Calculations with PBE+D3, run in ABINIT, are used to locate the biaxial strain in the (0001) plane at which the minimum direct gap of AlGaIn2O6 (P-6m2) comes to 1.97 eV, with a tolerance of 0.02 eV. Before these calculations, all structures were relaxed with PBE. Calculations are available at -1, 0, +1 and +2 % and at no other settings.

We begin at 0 %, where the calculation yields 1.94 eV. Because one result cannot indicate the direction, and this one lies below the target, a second point at +1 % is calculated. It comes out at 1.87 eV. That step moved the value away from the target. The search therefore turns to the other side, to -1 %, which gives 2.02 eV. The neighbouring settings -1 % and 0 % bracket the target of 1.97 eV, yet neither result lies within the tolerance. The closer of the two is 0 %, with 1.94 eV. A straight line between the two results reaches the target at about -0.4 %.